## A crystal with the chosen effective electron mass among crystals that contain indium

Of 10 crystals that contain indium, I want the one whose effective electron mass is 0.348 mₑ, within 0.010 mₑ. Calculations with AM05 in Quantum ESPRESSO 7.5 are done for one candidate at a time. All structures had first been relaxed using PBEsol. The band gap of each candidate is known from earlier calculations and is listed below.

```
candidate  structure  band gap (eV)
In4AsP3           Cm            0.3
ScGaInN3          Pc            1.3
AlInS3      P6_3/mmc            1.1
Al2GaInN4     P4/mmm            1.0
Sc2InN3         P3m1            1.7
YAl2InO6         R32            2.3
TaVIn2O8        Amm2            3.3
AlInAsP          R3m            0.8
Ga2InN3         P3m1            0.5
Al2GaInN4      P-42m            1.9
```

The choice is guided by earlier results for crystals that contain indium. In these, crystals with a larger band gap mostly also have a larger effective electron mass. The first candidate is Al2GaInN4 (P-42m), and its effective electron mass comes out as 0.202 mₑ. Too low, so I pick YAl2InO6, whose band gap is larger at 2.3 eV. Its result is 0.348 mₑ. That matches the target of 0.348 mₑ, and the search stops after two runs.